Searching crystals of two elements for a set elastic constant C44

Among 12 crystals of two elements, the aim was an elastic constant C44 of 24.61 GPa to within 2.00 GPa. Each candidate was calculated in turn with AM05 in SIESTA. Earlier calculations had given the mean nearest-neighbour distance for every candidate, as listed below.

<table>
<tr><th>candidate</th><th>structure</th><th>mean nearest-neighbour distance (Å)</th></tr>
<tr><td>NaCd3</td><td>Cu3Au type</td><td>3.14</td></tr>
<tr><td>GaP</td><td>zinc blende</td><td>2.37</td></tr>
<tr><td>NaIn2</td><td>P6/mmm</td><td>3.11</td></tr>
<tr><td>CdTe</td><td>wurtzite</td><td>2.84</td></tr>
<tr><td>CdSe</td><td>wurtzite</td><td>2.66</td></tr>
<tr><td>CdS</td><td>wurtzite</td><td>2.54</td></tr>
<tr><td>GaSb</td><td>wurtzite</td><td>2.67</td></tr>
<tr><td>As2O3</td><td>P-3m1</td><td>2.16</td></tr>
<tr><td>WN2</td><td>P6_3/mmc</td><td>1.64</td></tr>
<tr><td>In2Ni</td><td>antifluorite</td><td>2.66</td></tr>
<tr><td>TiO</td><td>Pm-3m</td><td>2.02</td></tr>
<tr><td>NiCu2</td><td>fluorite</td><td>2.33</td></tr>
</table>

Among crystals of two elements, earlier results had shown that the elastic constant C44 was mostly lower where the mean nearest-neighbour distance was larger. We used this to pick candidates. The first candidate was WN2, with an elastic constant C44 of 237.49 GPa. This was too high, so the next candidate had a larger mean nearest-neighbour distance: NaCd3, at 3.14 Å. It gave 20.03 GPa. Following a straight line through the last two points to a mean nearest-neighbour distance of about 3.11 Å, we chose NaIn2 (3.11 Å). The result was 8.04 GPa. For NaIn2, the value went the wrong way, which showed that the mean nearest-neighbour distance was not the only factor. We carried on. Since the result was too low, we chose CdTe, with a smaller mean nearest-neighbour distance of 2.84 Å. It gave 10.28 GPa. The value fell short of the target, so we moved to a smaller mean nearest-neighbour distance and took GaSb (2.67 Å), which gave 25.53 GPa. This was the crystal being looked for, and the search ended there.